**B4AsP2N (Amm2): setting the volume per atom by adjusting the pressure**

To find the pressure at which B4AsP2N (Amm2) has a volume per atom of 10.30 Å³ (within 0.03 Å³), I did a series of r2SCAN runs with VASP. Bear in mind that the only settings available for runs are 0, 4, 8 and 12 GPa.

Starting at 0 GPa, I obtained 10.75 Å³.

Because pressure lowers the volume per atom, a value that is too high tells you which side of the range to search. I therefore went to 8 GPa and got 10.32 Å³.

That falls within the tolerance, so no further runs were needed.